The task is to determine the share of In replaced by Al that brings the lattice parameter a of In2O3 (R-3c) to 5.201 Å within 0.040 Å. All runs use PBE in Quantum ESPRESSO 7.5. Runs are available only at the following settings: 0, 25, 50, 75 and 100 %.

A first calculation at 25 % returns 5.381 Å.

Since the result exceeds the target and a single point gives no direction, a probe at 0 % follows. It returns 5.564 Å.

From a straight line through the two latest results, the target falls at roughly 50 %. The closest available setting is 50 %. It yields 5.194 Å.

The target of 5.201 Å is met within tolerance, and the search stops here.